We require the strain along [100] under uniaxial stress that brings the volume per atom of Zn5Te2Se2S (Imm2) to 25.222 Å³ (tolerance 0.010 Å³). Runs were made with the chgnet package at the CHGNet 0.3.0 level. Runs are limited to -2.4, -1.6, -0.8 and 0 %, and no intermediate settings are available.

A first calculation at 0 % yields 25.284 Å³. Because stretching a crystal usually gives it more volume, a value that is too high points towards -0.8 %. That setting is run next and yields 25.215 Å³. -0.8 % gives 25.215 Å³, which satisfies the target. In total, two runs were needed. By interpolation between the runs, the value would be exactly 25.222 Å³ at roughly -0.719 %.